## Which biaxial strain in the (10-10) plane yields the wanted density for Mo2C (CdI2 type)

Task: find the biaxial strain in the (10-10) plane at which the density of Mo2C (CdI2 type) reaches 9.127 g/cm³, within 0.020 g/cm³. Calculations with HSE06 in the unnamed code answer this. Runs are possible only at -1.5, -0.75, 0, +0.75 and +1.5 %.

Run one: -0.75 %, giving 9.310 g/cm³.

Current value: too high. It is known that stretching a crystal usually lowers its density. Accordingly, 0 % comes next and gives 9.214 g/cm³.

By a linear estimate, the target lies near +0.68 %. The next run uses the nearest setting, +0.75 %, and returns 9.119 g/cm³.

Here the search ends, since the result is within the tolerance.